Among 8 crystals that contain lead, we search for one with an effective hole mass of 0.516 mₑ within 0.020 mₑ. Candidates are computed one by one using LDA in the unnamed plane-wave code. The table below lists the band gap of each candidate, known from earlier calculations.

```
candidate	structure	band gap (eV)
Ti2SnPb3O9	Cm	2.2
HfSnPb2O6	C2/m	2.3
CsPbBr2Cl	P4/mmm	1.2
Mg3Pb5Te6Se2	Cm	0.5
TaPb2BiO6	Amm2	1.3
Cs2Pb2IBr2Cl3	Pmm2	1.4
SrTiSnPbO6	Pmm2	2.8
Cs2Pb2I3Cl3	Pmmm	1.2
```

Within crystals that contain lead, previous results link a larger band gap mostly to a larger effective hole mass. The next candidate is chosen with this in mind.

For CsPbBr2Cl, the first candidate, the calculated effective hole mass is 0.119 mₑ.

Next is HfSnPb2O6, whose band gap of 2.3 eV is larger. Its result is 0.937 mₑ.

A smaller band gap is needed, and Cs2Pb2IBr2Cl3 (1.4 eV) is calculated next, returning 0.198 mₑ.

A larger band gap is needed, and Ti2SnPb3O9 (2.2 eV) is calculated next, returning 0.583 mₑ.

The search concluded without a match. Based on the results obtained and the rule guiding the selection, the desired crystal should have a band gap between 1.4 eV and 2.2 eV, yet none of the remaining untried candidates falls within this range. The closest computed value, 0.583 mₑ, was found for Ti2SnPb3O9.